This section determines the biaxial strain in the (100) plane that brings the density of Pt4Si3Ge (Pm) to 12.89 g/cm³ within 0.02 g/cm³. The calculations use PBEsol in GPAW 26.7.0. We can run the calculation only at -3.6, -2.4, -1.2 and 0 %.

The search opens with a run at −2.4 %. It yields 13.01 g/cm³. The value so far is too high. Since stretching a crystal usually lowers its density, the next run moves to −1.2 %, which gives 12.88 g/cm³. This meets the target 12.89 g/cm³ within the tolerance and ends the search after two runs.